From 14 crystals of space group P-4m2, find one with a maximum zone-centre phonon frequency without LO shift of 409 cm⁻¹, to within 10 cm⁻¹. Candidates are calculated singly with GFN1-xTB in tblite 0.8.0. Known volumes per atom of the candidates, from earlier calculations, are listed below.

```
candidate,volume per atom (Å³)
In4AsP3,26.9
GaInP2,24.1
Al4As3P,21.6
Be4Te3Se,20.4
Ga4AsP3,22.9
Si2GeSn,24.9
Si2GeC,16.3
B2AsP,12.5
In6SbAs2P3,28.2
AlGa7As8,23.8
Si3Ge4Sn,24.2
Al4AsP3,21.5
Al3AsP2,21.5
Ge3C,18.3
```

To choose the next candidate, use the trend seen earlier for crystals of space group P-4m2: those with a larger volume per atom mostly have a lower maximum zone-centre phonon frequency without LO shift. Starting with Ga4AsP3, the result is 336 cm⁻¹. The result lies below the target, so Be4Te3Se, whose volume per atom is smaller at 20.4 Å³, is tried. It gives 665 cm⁻¹. By a linear estimate from the last two results, the target lies at a volume per atom near 22.3 Å³. Closest among the rest is Al4As3P, at 21.6 Å³, which gives 408 cm⁻¹. That matches the target of 409 cm⁻¹, and the search stops after three runs.